Among 12 crystals of space group Pmmm that contain boron, which one has a density of 7.26 g/cm³, within 0.20 g/cm³? To answer this, we calculate the density with PBEsol in VASP, one candidate after another. Each candidate is listed with its mean atomic mass, which is known beforehand.

| candidate | mean atomic mass (u) |
|---|---|
| CdSiB4 | 31 |
| Hf2TaNbB8 | 60 |
| YVB4 | 31 |
| YTaB4 | 52 |
| ZnPbB4 | 53 |
| YNbB4 | 38 |
| Zr2TiMoB8 | 34 |
| ZnInB4 | 37 |
| MgTiB4 | 19 |
| YScB4 | 30 |
| Cr3AlB4 | 28 |
| TaMnB4 | 47 |

For crystals of space group Pmmm that contain boron, earlier results indicate that the mean atomic mass and the density tend to rise together. This informs which candidate to try.

The first candidate is CdSiB4. Its density comes out as 5.09 g/cm³. Too low. We move to a higher mean atomic mass and select TaMnB4, with 47 u. There the value is 9.23 g/cm³. Drawing a straight line through the last two points, we expect the target at a mean atomic mass of roughly 39 u. We take YNbB4 (38 u), the nearest remaining. The result is 6.10 g/cm³. This search closes without a result after three runs. Its guiding rule and the values found so far point to a mean atomic mass above 38 u and below 47 u. No candidate left untried lies in that window. The best approach was 6.10 g/cm³, for YNbB4.